Tuning Rb2TaNbO6 (Pmm2) to a chosen lattice parameter c by varying the pressure

The question here is at which pressure the lattice parameter c of Rb2TaNbO6 (Pmm2) reaches 5.663 Å, within 0.020 Å. We answer it with PBE calculations in SIESTA 5.4.2. Runs can be done at 0, 5, 10 and 20 GPa, but not at any setting in between or beyond.

Our starting point is 20 GPa, which gives 5.583 Å. Physics helps here: pressure usually shortens the lattice parameters. As the current value is too low, we move to 10 GPa. The result is 5.675 Å.

That meets the target of 5.663 Å. The search is complete after two runs. Exactly 5.663 Å would correspond to about 11.30 GPa, interpolating between the runs.